# Which of the crystals that contain indium has the wanted band gap

We look for a crystal among 11 crystals that contain indium with a band gap of 0.45 eV. A result within 0.08 eV counts. Each candidate is calculated on its own with vdW-DF-cx in VASP 6.6.1. The crystal structures were relaxed with PBEsol before these calculations. For each candidate, the mean atomic mass is known in advance. The values are listed here.

| candidate | mean atomic mass (u) |
|---|---|
| Sc4InN5 (R-3m) | 36 |
| InF3 (R-3c) | 43 |
| GaIn3AsP3 (Amm2) | 73 |
| In3AgAu2Sn6 (Cm) | 130 |
| GaIn3AsN3 (Amm2) | 66 |
| ScInN2 (P4/mmm) | 47 |
| GaIn2N3 (Immm) | 57 |
| ScInO3 (P6_3/mmc) | 42 |
| InCuTeS (R3m) | 85 |
| InAu3 (Pmmn) | 176 |
| InAgO2 (R-3m) | 64 |

I used a trend from earlier results for crystals that contain indium. In these, a higher mean atomic mass mostly comes with a smaller band gap.

For InAu3, the first candidate, we get 0.00 eV.

This is too low. So we pick a crystal with a lower mean atomic mass: In3AgAu2Sn6, with 130 u. It gives 0.00 eV.

Since the result is too low, we look for a lower mean atomic mass. InCuTeS has 85 u. Its result is 0.00 eV.

That value is too low. We move to a lower mean atomic mass and take GaIn3AsP3, whose mean atomic mass is 73 u. The result is 0.42 eV.

This is within the tolerance of the target. So this is the crystal we were looking for.